Using LDA in CP2K 2026.2, we look for the pressure at which the lattice parameter c of In5Ni2Ag2Bi (P3m1) equals 11.6142 Å to within 0.0090 Å. Keep in mind that calculations can be run only at 0, 0.5, 1, 1.5 and 2 GPa, so the answer has to be one of these settings.

At 0.5 GPa, the first calculation gives 11.6625 Å. The result so far is too high, and pressure usually shortens the lattice parameters. On that basis the search continues with 1 GPa, which returns 11.6198 Å. This is within the tolerance, so the search ends here.